Which of 13 crystals of three elements has a minimum direct gap of 2.43 eV, within 0.10 eV? We calculated the minimum direct gap with LDA in the unnamed plane-wave code, one candidate at a time.

For each candidate, the formation energy is already available from earlier calculations and is given in the table below.

| candidate | structure | formation energy (eV/atom) |
|---|---|---|
| ZrTi3O8 | Cmmm | -3.4594 |
| TiSi5N8 | I-4 | -1.3415 |
| La2I3F3 | Amm2 | -2.9645 |
| B4PN3 | Pmm2 | -0.6510 |
| Ga3AsP2 | P3m1 | -0.3757 |
| Si3SnC4 | P-43m | 0.0732 |
| CaZn3O4 | C2/m | -1.9915 |
| NaTaO3 | cubic perovskite | -2.9219 |
| NaNbO3 | cubic perovskite | -2.7758 |
| YTaO4 | P2/c | -3.6317 |
| Sc3GaO6 | R3 | -3.4397 |
| Li8SiO6 | P6_3cm | -2.4352 |
| InAlN2 | P-3m1 | -0.6646 |

For crystals of three elements, earlier results indicate that the minimum direct gap is mostly smaller where the formation energy is higher. The search made use of this relation.

1. For B4PN3, the first candidate, the calculation yields 0.97 eV.
2. Since the result is too low, CaZn3O4, whose formation energy is lower at -1.9915 eV/atom, was calculated next, giving 1.92 eV.
3. A straight line through the two most recent results meets the target at a formation energy near -2.7111 eV/atom. The nearest remaining candidate, NaNbO3 with -2.7758 eV/atom, gives 2.42 eV.

The result lies within the tolerance, and this crystal is therefore the one sought.